**Finding the share of Ge replaced by Si at which Ge2SnN4 (Pm) reaches a target band gap**

Calculations with r2SCAN in the unnamed plane-wave code are used to find the share of Ge replaced by Si at which the band gap of Ge2SnN4 (Pm) equals 1.8 eV to within 0.1 eV. Only the settings 0, 25, 50, 75 and 100 % were available for the runs.

At 0 %, the first run yields 1.5 eV. Because the opening run already used the outermost setting and came out too low, the search could move in one direction only. The next run used 25 %, with the result 1.9 eV. This is within the tolerance, so the search ends here.